Using VASP with r2SCAN, runs at several settings were made to find the biaxial strain in the (110) plane at which the minimum direct gap of SnPb4Se2S3 (I4/mmm) is 0.48 eV, within 0.01 eV. Only the settings 0, +1.2, +2.4 and +3.6 % were available for the runs.

A first run was made at 0 % and gave 0.36 eV.

A value below the target was obtained in the first run, which used a setting at one end of the range. The search is therefore continued on the one remaining side, with +2.4 %. The result is 0.48 eV.

This is close enough to the target of 0.48 eV, so the search ended after two runs.